Of 10 crystals of space group R3m, the aim was to identify one with an elastic constant C33 of 168.4 GPa, to within 10.0 GPa. The elastic constant C33 was obtained with SevenNet-0 in SevenNet 0.13.0, candidate by candidate. Before the search, the mean nearest-neighbour distance of every candidate was available from earlier work, and these values were tabulated as follows.

```
candidate   mean nearest-neighbour distance (Å)
TiMoCN                                   2.1242
HfTi2Nb2N5                               2.1739
Mg2Zn5CdO8                               2.0091
HfMoCN                                   2.1974
Mg2Zn3O5                                 1.9981
In7Sb2P5                                 2.6088
Ba3Na2Sr3                                4.0723
Al2CuAg                                  2.6217
ZrMoCN                                   2.2035
GaIn6Sb7                                 2.8337
```

For crystals of space group R3m, a larger mean nearest-neighbour distance had mostly coincided with a lower elastic constant C33 in earlier results, so candidates were selected with this in mind.

For the first candidate, ZrMoCN, the calculation gave an elastic constant C33 of 298.5 GPa. Since the result was too high, the next candidate was chosen with a larger mean nearest-neighbour distance. This was GaIn6Sb7 (2.8337 Å), which gave 58.0 GPa. Based on a linear estimate from the last two results, the target corresponded to a mean nearest-neighbour distance of about 2.5444 Å. Next came In7Sb2P5, the nearest remaining candidate (2.6088 Å), which gave 74.2 GPa. No candidate was found to meet the requirement. From the computed values and the search rule, the mean nearest-neighbour distance of the wanted crystal was expected to lie between 2.2035 Å and 2.6088 Å. None of the candidates not yet calculated fell there. The best result remained 74.2 GPa, obtained for In7Sb2P5, after three runs in total.